A crystal with a set band gap among crystals that contain gallium

11 crystals that contain gallium are candidates. Target band gap: 2.98 eV, within 0.10 eV. Each is calculated in turn with HSEsol in VASP 6.6.1. The input structures are r2SCAN relaxed structures. Each candidate with its known mean atomic mass:

| candidate | structure | mean atomic mass (u) |
|---|---|---|
| GaIn2N3 | Imm2 | 56.90 |
| Ga2O3 | R-3c | 37.49 |
| YScGa2N4 | P4mm | 41.17 |
| Ga2O3 | C2/m | 37.49 |
| YScAlGaN4 | Pm | 35.82 |
| Ga2SbAs | P3m1 | 84.03 |
| Ga4Sb3P | Pmm2 | 84.39 |
| GaCuS2 | I-42d | 49.35 |
| Ga5SbAs2P2 | R3m | 68.22 |
| AlGa4P5 | R3m | 46.07 |
| GaInO3 | P6_3/mmc | 46.51 |

The choice is guided by earlier results for crystals that contain gallium: where the mean atomic mass is higher, the band gap is mostly smaller.

1. Start with Ga4Sb3P. Its band gap is 0.65 eV.
2. The value lies below the target, and a candidate with a lower mean atomic mass is taken: GaIn2N3 (56.90 u), which gives 1.00 eV.
3. The result is too low, so YScAlGaN4 follows, its mean atomic mass lower at 35.82 u. Result 2.93 eV.

It is within tolerance, so this is the crystal sought.